## Crystals of space group P4/mmm that contain oxygen: locating a crystal with a prescribed density

We searched 9 crystals of space group P4/mmm that contain oxygen for a crystal whose density equals 11.55 g/cm³ to within 0.06 g/cm³, calculating one candidate at a time with AM05 in SIESTA. Known values of the mean atomic mass for all candidates were as follows.

| candidate | mean atomic mass (u) |
|---|---|
| CaTi2PbO6 | 43.90 |
| HfWO4 | 71.05 |
| Ba2ScTaO6 | 59.66 |
| CaSn2PbO6 | 58.07 |
| BaTi2PbO6 | 53.63 |
| BaAl2SnO6 | 40.60 |
| SrTi2PbO6 | 48.65 |
| BaSr2Zr3O9 | 48.68 |
| BaSrTi2O6 | 41.67 |

The choice was guided by earlier results for crystals of space group P4/mmm that contain oxygen, in which a higher mean atomic mass mostly went with a higher density. The first candidate was Ba2ScTaO6, for which the density came out as 7.15 g/cm³. Since the value fell short of the target, the next candidate had a higher mean atomic mass. This was HfWO4 (71.05 u), which gave 11.54 g/cm³. This value agreed with the target of 11.55 g/cm³ within the tolerance, and the crystal was taken as the one sought.